# The shear modulus of crystals of space group P4/mmm: a search for a target value

Here we search among crystals. There are 13 crystals of space group P4/mmm to choose from. We want a shear modulus of 22.7 GPa (within 5.0 GPa). Each calculation uses VASP with LDA and covers one candidate. The table below lists the mean nearest-neighbour distance for each candidate. These values come from earlier calculations.

```json
[
  {"candidate": "K4SeS", "mean nearest-neighbour distance (Å)": 3.1552},
  {"candidate": "BaSn2PbO6", "mean nearest-neighbour distance (Å)": 2.1978},
  {"candidate": "MgZn2CdO4", "mean nearest-neighbour distance (Å)": 2.0790},
  {"candidate": "CdAg", "mean nearest-neighbour distance (Å)": 2.8594},
  {"candidate": "La2ScAlO6", "mean nearest-neighbour distance (Å)": 2.0526},
  {"candidate": "CsPbBrCl2", "mean nearest-neighbour distance (Å)": 3.0207},
  {"candidate": "SrNbTeO2", "mean nearest-neighbour distance (Å)": 2.3733},
  {"candidate": "Ca2TaAlO6", "mean nearest-neighbour distance (Å)": 2.0150},
  {"candidate": "HfNbN2", "mean nearest-neighbour distance (Å)": 2.2037},
  {"candidate": "Sr2TiMnO6", "mean nearest-neighbour distance (Å)": 2.0391},
  {"candidate": "Ba2ZrPbO6", "mean nearest-neighbour distance (Å)": 2.2527},
  {"candidate": "BaHf2PbO6", "mean nearest-neighbour distance (Å)": 2.2151},
  {"candidate": "Sr2ZrPbO6", "mean nearest-neighbour distance (Å)": 2.2247}
]
```

We can use a trend seen in crystals of space group P4/mmm. Those with a larger mean nearest-neighbour distance mostly have a lower shear modulus.

We begin with K4SeS. Its calculated shear modulus is 9.9 GPa. With the result below the target, the search moved to CsPbBrCl2, whose mean nearest-neighbour distance is smaller at 3.0207 Å, and obtained 10.1 GPa. Since the value is too low, a crystal with a smaller mean nearest-neighbour distance is chosen next. This is SrNbTeO2, with 2.3733 Å, and it gives 44.4 GPa. Draw a straight line through the last two results. It puts the target at a mean nearest-neighbour distance of about 2.7829 Å. Of the candidates left, CdAg comes nearest, at 2.8594 Å. It gives 23.6 GPa. This crystal is the one we were looking for.